There are 14 crystals of space group I-4 that contain phosphorus to choose from. We want one with a mean nearest-neighbour distance of 2.557 Å, give or take 0.030 Å. Each candidate is calculated in turn with HSE06 in VASP.

For each candidate, the table shows its known mean atomic mass.

| candidate | mean atomic mass (u) |
|---|---|
| Zn2AlPN4 | 30.6 |
| ScZn2PN4 | 32.8 |
| SiSnPb2P4 | 85.6 |
| Ga4InSb4P | 91.2 |
| CaMgPb2P4 | 75.3 |
| Zn2InPN4 | 41.6 |
| Al4InSb4P | 74.1 |
| Be2GeSnP4 | 41.7 |
| Zn2GaPN4 | 35.9 |
| ZnAgPO4 | 38.3 |
| ZnBeGeSnP4 | 48.7 |
| Mg2SiPbP4 | 51.0 |
| InB4Sb4P | 67.6 |
| Zn2SiSnP4 | 50.2 |

Earlier results give a useful hint, at least for crystals of space group I-4 that contain phosphorus. The mean atomic masses and mean nearest-neighbour distances mostly move together. So a candidate with a higher mean atomic mass likely has a larger mean nearest-neighbour distance. Be2GeSnP4 comes first. It gives 2.233 Å. To bring the value up, we need a higher mean atomic mass. InB4Sb4P has 67.6 u and gives 2.192 Å. Against expectation, InB4Sb4P moved the value away from the target. The mean atomic mass is only part of the story. We keep looking. To bring the value up, we need a higher mean atomic mass. Ga4InSb4P has 91.2 u and gives 2.545 Å. This is the crystal the search was looking for.